## Screening antimony-doped crystals for a given maximum gap near the Fermi level

Which of these 12 antimony-doped crystals comes to a maximum gap near the Fermi level of 0.4 eV, within 0.1 eV? Each is calculated in turn with LDA using VASP. Known from earlier work, the distance to the site's neighbours of each candidate is shown below.

```
candidate   crystal structure                                                               defect  mean distance to neighbours (Å)
MgZnO2                   P3m1                                           Sb-doped, cell of 36 atoms                            2.190
PbO                    P6_3mc                                           Sb-doped, cell of 32 atoms                            2.076
Si2GeN4                   R3m                                           Sb-doped, cell of 28 atoms                            2.006
SiGeSn2O8                C2/m                                           Sb-doped, cell of 36 atoms                            2.021
SrLi2GeS4               I-42m  Sb-doped, +0.8% biaxial strain in the (001) plane, cell of 32 atoms                            2.454
SiO2                   P3_221                                           Sb-doped, cell of 27 atoms                            1.963
SiGe                     P3m1                                           Sb-doped, cell of 24 atoms                            2.593
SiGeO4                P-42_1m                                           Sb-doped, cell of 24 atoms                            2.036
SiC               zinc blende                                           Sb-doped, cell of 54 atoms                            2.056
Mg2PtO4                  Imma                                           Sb-doped, cell of 28 atoms                            2.101
Si2GeSn3N8                 Pm                                           Sb-doped, cell of 28 atoms                            2.012
Al6As5P                    Cm                                           Sb-doped, cell of 24 atoms                            2.574
```

Earlier results for antimony-doped crystals show that those with a larger distance to the site's neighbours mostly have a smaller maximum gap near the Fermi level. This guides the choice among the candidates.

The calculation for Sb-doped PbO, the first candidate, gives 1.2 eV.

To lower the result, we choose Sb-doped MgZnO2, whose distance to the site's neighbours of 2.190 Å is larger. The calculation gives 1.4 eV.

Against the rule of thumb, Sb-doped MgZnO2 lies further from the target. Other factors than the distance to the site's neighbours play a part, and we go on. To lower the result, we choose Sb-doped SrLi2GeS4, whose distance to the site's neighbours of 2.454 Å is larger. The calculation gives 1.1 eV.

Since the value exceeds the target, Sb-doped SiGe follows, with a larger distance to the site's neighbours of 2.593 Å. It yields 0.3 eV.

With a value this close to the target of 0.4 eV, this crystal is the answer, found after four runs.